For AlB5N6 (Amm2), I searched for the pressure that gives a mean nearest-neighbour distance of 1.4743 Å, within 0.0004 Å. The runs used rev-vdW-DF2 in VASP. The settings available to me are 0, 1.5, 3, 4.5 and 6 GPa, and nothing in between.

Starting at 4.5 GPa, I got 1.4700 Å. Right now the value is too low. Since pressure usually brings the atoms closer together, I moved to 1.5 GPa. The value there is 1.4741 Å. This one is within the tolerance. The search is finished.